One at a time, candidates from 13 crystals with the wurtzite structure are calculated with PET-MAD-S 1.6 in UPET 0.3.1 until one shows a mean nearest-neighbour distance of 2.51 Å, within 0.05 Å. The search can draw on the mean atomic mass of each candidate, already known and given in the table below.

```
candidate  mean atomic mass (u)
SiSn                       73.4
HgTe                      164.1
CdTe                      120.0
InN                        64.4
WAs                       129.4
CuSe                       71.3
LiF                        13.0
BeO                        12.5
BN                         12.4
GeS                        52.3
WP                        107.4
ZnTe                       96.5
HgS                       116.3
```

Since earlier results for crystals with the wurtzite structure mostly pair a higher mean atomic mass with a larger mean nearest-neighbour distance, the candidates are chosen accordingly.

First, HgTe is calculated. Its mean nearest-neighbour distance comes out as 2.84 Å. The result is too high. The next candidate therefore has a lower mean atomic mass: WAs, at 129.4 u, which gives 2.54 Å. This crystal meets the target, and the search ends after two runs.